### Selecting a crystal from the crystals that contain selenium by its band gap

Among 11 crystals that contain selenium, we searched for one with a band gap of 2.6 eV, within 0.1 eV, calculating one candidate at a time with GPAW 26.7.0 at the PBE0@PBE level. All calculations were carried out on structures that had been relaxed beforehand using r2SCAN+D3(BJ).

Each candidate's mean atomic mass, known in advance, is listed below.

| candidate | structure | mean atomic mass (u) |
|---|---|---|
| InSe | P-6m2 | 97 |
| WMoSe2S2 | Cm | 84 |
| Al4Se3S | P3m1 | 47 |
| BiSbTe2Se | Cm | 133 |
| Bi2As4Te8Se | Cm | 121 |
| In3Se2S | Cm | 89 |
| Bi2Se3 | R-3m | 131 |
| WSe2 | P6_3/mmc | 114 |
| Al8Te3Se3S2 | Pm | 56 |
| WSeS | P6_3mc | 98 |
| W4SeS7 | Cm | 87 |

For crystals that contain selenium, earlier results indicate that the band gap is mostly smaller where the mean atomic mass is higher. We use this to guide the choice.

1. The search starts with InSe, which yields a band gap of 1.7 eV.
2. Being too low, this led us to a candidate with a lower mean atomic mass, namely Al4Se3S (47 u), for which the calculation gives 2.6 eV.

Since this lies within the tolerance, this crystal is the one that was looked for, and two runs were needed in all.